At what biaxial strain in the (100) plane does the volume per atom of VTeO4 (P2_1/c) come to 12.304 Å³, within 0.010 Å³? To answer this, we carried out PBEsol calculations with VASP. Runs could be performed only at 0, +0.5, +1 and +1.5 %.

The search begins at 0 %, with a result of 12.269 Å³.

Our value is too low. We know that stretching a crystal usually gives it more volume, so the next setting to try is +1 %, and it yields 12.419 Å³.

With the target between the values at 0 % and +1 %, the next setting is +0.5 %, between the two, giving 12.344 Å³.

Settings 0 % and +0.5 % are adjacent, and their results enclose the target of 12.304 Å³. Neither is close enough, however. The best available choice is 0 %, which gives 12.269 Å³. Drawing a straight line between the two results, one would expect the target near +0.23 %.